The question here was which of the 9 crystals that contain indium reaches a band gap of 0.4 eV to within 0.1 eV. I used WC in SIESTA and calculated the candidates one after the other. The atomic positions and cell shapes come from a relaxation that I had done before with PBE. The candidates and their known mean atomic mass are given in the following table.

```
candidate          mean atomic mass (u)
Ba2InPO6 (P4/mmm)                  51.6
AlIn5P6 (P-4m2)                    65.6
In6Sb3AsP2 (P31m)                  99.3
Al2GaInN4 (P3m1)                   36.8
AlIn3O6 (R3)                       46.7
ScInCu2 (Heusler)                  71.7
KInH2O2 (Amm2)                     31.3
InP (zinc blende)                  72.9
AlInAsP (P-4m2)                    61.9
```

Earlier results for crystals that contain indium show that those with a higher mean atomic mass mostly have a smaller band gap. I used this to guide my choice.

My first calculation was for AlIn3O6, with a result of 1.4 eV. Since the result was above the target, I moved to a higher mean atomic mass and tried In6Sb3AsP2 (99.3 u), which gave 0.0 eV. Since the result was below the target, I moved to a lower mean atomic mass and tried InP (72.9 u), which gave 0.4 eV. This crystal matches the target of 0.4 eV within the tolerance, which ended my search.